**Selecting from crystals of space group Pm by band gap**

This record asks which of 11 crystals of space group Pm has a band gap of 5.6 eV, to within 0.1 eV. The band gap is calculated for one candidate at a time with PBE0@PBE in GPAW. The calculations use structures previously relaxed with a different method, PBEsol. Known values of mean atomic mass for all candidates:

```
candidate    mean atomic mass (u)
MgZn2CdO4                      41
Pb2TeSeO6                      72
MgZn2CdSe4                     73
SiGe5N8                        36
Cs2Mg2I3Br3                    93
La8Se3S3N4                     83
MgZn3Te4                       91
MgZn2CdTe4                     97
MgZn2CdS4                      49
RbLiH2O2                       21
ZrHfSiGeO8                     42
```

The choice was guided by earlier results for crystals of space group Pm: where the mean atomic mass is higher, the band gap is mostly smaller.

Starting with SiGe5N8, the calculated band gap is 4.7 eV. As the result falls short of the target, the next candidate has a lower mean atomic mass. RbLiH2O2 (21 u) yields 5.5 eV. The search ends with this crystal, whose result is within the tolerance.